The density of CrP (Pnma) is to be brought to 5.589 g/cm³, within 0.009 g/cm³, by choosing the biaxial strain in the (001) plane. Calculations use PET-OMat-S in UPET. Only the settings -0.75, 0, +0.75 and +1.5 % are available for calculation.

Run 1 is at 0 % and gives 5.653 g/cm³.

The search has so far given a value that is too high. We used the fact that stretching a crystal usually lowers its density to choose the next setting. That setting is +0.75 %. The result is 5.593 g/cm³.

This is within the tolerance. The search is complete.